Task: find the strain along [11-20] under uniaxial stress at which the volume per atom of AlGaIn2Sb4 (R3m) reaches 33.095 Å³, within 0.010 Å³. Each run calculates the volume per atom with PBE in VASP. Calculations can be run at -1.5, -1, -0.5 and 0 % and at no other settings.

Run 1 at 0 %: 33.255 Å³. With the value too high, the search moves toward -1 % because stretching a crystal usually gives it more volume. That run gives 33.102 Å³. The target is met at -1 %, with 33.102 Å³.